**A prescribed density for AlInO3 (R32) and the biaxial strain in the (0001) plane required to reach it**

The aim is to find the biaxial strain in the (0001) plane that brings the density of AlInO3 (R32) to 6.061 g/cm³, within 0.020 g/cm³. This is done by a sequence of calculations with PBEsol in GPAW. The settings open to calculation are restricted to -4.5, -3, -1.5 and 0 %.

A first calculation is made at 0 %, giving 5.944 g/cm³. The value obtained so far is too low. Since stretching a crystal usually lowers its density, the next run is made at −3 %, which gives 6.154 g/cm³. A straight line drawn through the last two points meets the target at about −1.7 %. The next run is carried out at the nearest available setting, −1.5 %, with the result 6.048 g/cm³. This is within the tolerance, and the search ends.

The runs described above are listed in the table below in the order in which they were carried out.

```
strain (%)  density (g/cm³)
0                     5.944
−3                    6.154
−1.5                  6.048
```